## Setting the pressure to reach a chosen minimum optical phonon frequency in NiCl2 (R-3m)

We want to find the pressure at which the minimum optical phonon frequency of NiCl2 (R-3m) reaches 175.56 cm⁻¹, within 0.90 cm⁻¹. We answer this with calculations using PBE+D3(BJ) in VASP 6.6.1. Only the following settings are possible for the runs: 0, 1.5, 3 and 4.5 GPa.

The first run is at 3 GPa. It gives 181.46 cm⁻¹. This is above the target. We cannot yet tell which way to move. A second run at 0 GPa gives 168.21 cm⁻¹. We draw a straight line through the last two results. It meets the target at about 1.7 GPa. So we run at 1.5 GPa, the closest available setting, and get 175.24 cm⁻¹. This is within the tolerance, and the search is finished.